## A chosen ionisation energy sought among sheets that contain sulfur

Among 10 sheets that contain sulfur, one with an ionisation energy of 5.260 eV within 0.050 eV is sought. r2SCAN+D3(BJ) calculations in VASP 6.6.1, one candidate at a time. The structures used had been relaxed with PBE+D3(BJ).

Known band gaps of the candidates, taken from earlier calculations, are listed below.

| candidate | form | band gap (eV) |
|---|---|---|
| In2S3 | 3 layers | 1.0 |
| Bi4Se3S3 | single layer | 1.3 |
| Al2SeS | 2 layers | 2.0 |
| GaInS2 | 4 layers | 1.7 |
| Sb4Te4SeS | 2 layers | 0.6 |
| LaBiS2O | 2 layers | 0.8 |
| Sb4Se3S3 | 2 layers | 1.1 |
| Sn3Se2S4 | 2 layers | 1.2 |
| Bi2S2O | 2 layers | 0.8 |
| SnSeS | single layer | 1.2 |

Earlier results for sheets that contain sulfur show that a larger band gap mostly goes with a higher ionisation energy. This guides the choice of candidates. First candidate: SnSeS, 6.439 eV. The result is too high, which points to a smaller band gap. The next candidate is therefore Sb4Te4SeS, with a band gap of 0.6 eV, and it gives 4.819 eV. Since the target is undershot, the next candidate is LaBiS2O, whose band gap is larger at 0.8 eV, and it returns 5.289 eV. Close enough to 5.260 eV, so this is the crystal sought.